A search among crystals that contain niobium for a given Young's modulus

The aim is to find, among 10 crystals that contain niobium, one whose Young's modulus is 441.1 GPa within 10.0 GPa. Candidates are done one at a time, with PET-OMat-S in UPET. For each candidate, the formation energy is already known from earlier calculations. The values follow.

| candidate | formation energy (eV/atom) |
|---|---|
| TiNbSi3Ge (C2) | −0.4924 |
| HfTaNbC3 (P-3m1) | −0.7531 |
| NbMo2 (cubic Laves) | 0.1152 |
| TaNbN2 (Pmma) | −1.0890 |
| NbAlB4 (Pmmm) | −0.3280 |
| NbSiBi (P4/nmm) | −0.1787 |
| NbSi2C3 (I-4m2) | 0.0629 |
| NbCoMo (Ima2) | −0.0758 |
| Zr2NbMoB8 (Pmmm) | −0.7441 |
| Hf2Nb2VN5 (I4/mmm) | −1.2849 |

For crystals that contain niobium, earlier results link formation energy and Young's modulus. A higher formation energy usually comes with a lower Young's modulus. The next candidate is chosen on this basis. The first candidate is NbCoMo. Its Young's modulus comes out at 202.1 GPa. That is too low. The next candidate has a lower formation energy. It is HfTaNbC3, at −0.7531 eV/atom, and it gives 441.6 GPa. This crystal matches the target. The search ends after two runs.